The question here is which pressure gives Al4GeC2 (R3m) a volume per atom of 14.18 Å³, within 0.04 Å³. We calculate the volume per atom with PBE, using VASP. For this question, the available settings are 0, 1.5, 3 and 6 GPa, and we cannot compute any values in between.

At 0 GPa, our first run yields 14.60 Å³. The current value is too high, and pressure lowers the volume per atom. The next setting is therefore 1.5 GPa. It returns 14.37 Å³. Drawing a straight line through the last two results, we place the target at about 2.7 GPa. At 3 GPa, the nearest setting we can use, the result is 14.16 Å³. The search stops here, with three runs in total, because this value matches 14.18 Å³ closely enough.